How the energy above the undeformed crystal of Ta (bcc) responds to isotropic strain

We seek the isotropic strain for which the energy above the undeformed crystal of Ta (bcc) equals 22 meV/atom within 4 meV/atom. The calculations are done with r2SCAN using the unnamed code. The set of possible settings was limited to +0.5, +1, +1.5, +2, +2.5 and +3 %.

A first calculation at +2 % returns 39 meV/atom. The value obtained so far is too high. Since the energy rises as the crystal is deformed further, the search moves to +1 %. This run gives 10 meV/atom. The runs at +1 % and +2 % lie on opposite sides of the target. The next setting, +1.5 %, lies between them. It yields 22 meV/atom. This is close enough to the target value of 22 meV/atom. The search therefore ends.